# Share of Zn replaced by Ga required for a target lattice parameter a in ZnO (wurtzite)

To find at which share of Zn replaced by Ga the lattice parameter a of ZnO (wurtzite) comes to 3.296 Å, within 0.002 Å, we ran calculations with PBE in VASP 6.6.1. The available settings are limited to 0, 5.56, 12.5 and 25 %, and no runs are possible between or beyond them.

A first run at 5.56 % gives 3.291 Å. The result is too low. To see which way to move, a second run is made at 12.5 %, giving 3.295 Å. With this result inside the tolerance, the search for 3.296 Å is complete after two runs.